**Tuning the maximum zone-centre phonon frequency without LO shift of BaMoO3 (cubic perovskite) by pressure**

We determine the pressure for which the maximum zone-centre phonon frequency without LO shift of BaMoO3 (cubic perovskite) equals 584 cm⁻¹ within 7 cm⁻¹, and we do so by running r2SCAN calculations in the unnamed code. The calculations are possible at 0, 5, 10, 15 and 20 GPa and at no other setting.

We start at 15 GPa and obtain 638 cm⁻¹.

The value lies above the target. Since a single run does not tell us the direction, we try 20 GPa next and obtain 669 cm⁻¹.

The last two runs suggest, by a straight line, that the target lies at about 6.3 GPa. We therefore run at 5 GPa, the closest available choice, and get 569 cm⁻¹.

Since the results at 5 GPa and 15 GPa bracket the target, we choose 10 GPa, which lies between them, and obtain 605 cm⁻¹.

Settings 5 GPa and 10 GPa sit next to each other, and their results enclose 584 cm⁻¹. Neither one is close enough, so the search ends without a match. The nearest result comes from 5 GPa (569 cm⁻¹). Interpolating linearly between them gives about 7.1 GPa.